We look among 14 crystals that contain tellurium for a maximum instantaneous d-shell moment of 3.47 μB within 0.07 μB, calculating one candidate after another with PBEsol+DMFT in w2dynamics 1.1.5 on the bands of Quantum ESPRESSO 7.5. The geometries come from an earlier relaxation with r2SCAN+rVV10. The DMFT results are for the paramagnetic state at 600 K.

Each candidate's maximum lasting d-shell moment, taken from earlier calculations, is listed below.

| candidate | max. lasting moment of a d shell (μB) |
|---|---|
| MnTe2 (P6_3mc) | 3.273 |
| TiTe2 (P6_3mc) | 0.108 |
| Ti2TeSe2S (P3m1) | 0.088 |
| CoMoTeO6 (P2_12_12) | 2.876 |
| VTe2 (P6_3mc) | 1.055 |
| Nb2Te2SeS (P3m1) | 0.304 |
| MoSnTe4 (P-6m2) | 0.063 |
| V2TeSe2S (P3m1) | 0.829 |
| Mo2Te2SeS (P3m1) | 0.092 |
| VTe2 (Pa-3) | 3.085 |
| TiMoTe2S2 (P3m1) | 0.174 |
| ZrMoTe2S2 (P-6m2) | 0.086 |
| Pt2MoTe3Se3 (P3m1) | 1.002 |
| MoTe2 (CdI2 type) | 0.136 |

Guide: for crystals that contain tellurium, earlier results show a larger maximum instantaneous d-shell moment mostly where the maximum lasting d-shell moment is larger.

Start with Nb2Te2SeS: 1.75 μB. Too low, hence MnTe2, with maximum lasting d-shell moment 3.273 μB, which is larger. It gives 3.48 μB. So this crystal is the one sought.